Searching crystals that contain gallium for a given longitudinal speed of sound

Among 13 crystals that contain gallium, we are looking for one with a longitudinal speed of sound of 5.30 km/s, within 0.20 km/s. We compute the longitudinal speed of sound for one crystal after another, using PET-MAD-S 1.6 in UPET. Each candidate's volume per atom is already known from earlier calculations, and the table collects them:

```json
[
  {"candidate": "Ga2In2SbP3", "structure": "Pm", "volume per atom (Å³)": 24.842},
  {"candidate": "LuGaIn2", "structure": "P4/mmm", "volume per atom (Å³)": 21.728},
  {"candidate": "Al3Ga4N7", "structure": "R3m", "volume per atom (Å³)": 10.977},
  {"candidate": "AlGa5As3P2N", "structure": "Pm", "volume per atom (Å³)": 19.819},
  {"candidate": "YScGaN3", "structure": "P3m1", "volume per atom (Å³)": 11.713},
  {"candidate": "AlGaAg2S4", "structure": "I-4", "volume per atom (Å³)": 21.401},
  {"candidate": "GaPt3", "structure": "Cu3Au type", "volume per atom (Å³)": 14.935},
  {"candidate": "Al2Ga2SbAs3", "structure": "R3m", "volume per atom (Å³)": 24.323},
  {"candidate": "Mg2GaAgSe4", "structure": "Pmn2_1", "volume per atom (Å³)": 25.672},
  {"candidate": "GaIn6P7", "structure": "R3m", "volume per atom (Å³)": 24.935},
  {"candidate": "YAl4GaN6", "structure": "Cm", "volume per atom (Å³)": 11.715},
  {"candidate": "GaSi11", "structure": "Cm", "volume per atom (Å³)": 15.527},
  {"candidate": "Ga4SbP3", "structure": "P-43m", "volume per atom (Å³)": 22.234}
]
```

We can use a trend from earlier results: among crystals that contain gallium, when the volume per atom goes up, the longitudinal speed of sound mostly goes down. So when the longitudinal speed of sound should be lower, we pick a candidate whose volume per atom is larger.

Starting with Al3Ga4N7, the longitudinal speed of sound is 8.45 km/s.

Too high. LuGaIn2, whose volume per atom is 21.728 Å³, is larger in volume per atom and gives 3.46 km/s.

As the result falls short of the target, GaSi11, with a smaller volume per atom of 15.527 Å³, is calculated next and gives 6.67 km/s.

A straight line through the last two results puts the target at a volume per atom of about 18.174 Å³. Of the crystals left, AlGa5As3P2N comes closest with 19.819 Å³, and it gives 5.45 km/s.

So this crystal is the one we wanted, and we are done.